## Target density of ZnSnO3 (R32) and the corresponding pressure

At what pressure does ZnSnO3 (R32) have a density of 6.86 g/cm³, within 0.03 g/cm³? This is determined by calculation, using SevenNet-0 in SevenNet. Runs are limited to 0, 5, 10 and 15 GPa, and no intermediate settings are available.

We began at 0 GPa, which gives 6.48 g/cm³. Because pressure raises the density, a value that is too low points towards 5 GPa. That setting is run next and yields 6.68 g/cm³. A straight line through the last two runs suggests 9.5 GPa. The nearest setting that can be used is 10 GPa, giving 6.86 g/cm³. The result is within tolerance of the target of 6.86 g/cm³, and the search closes here.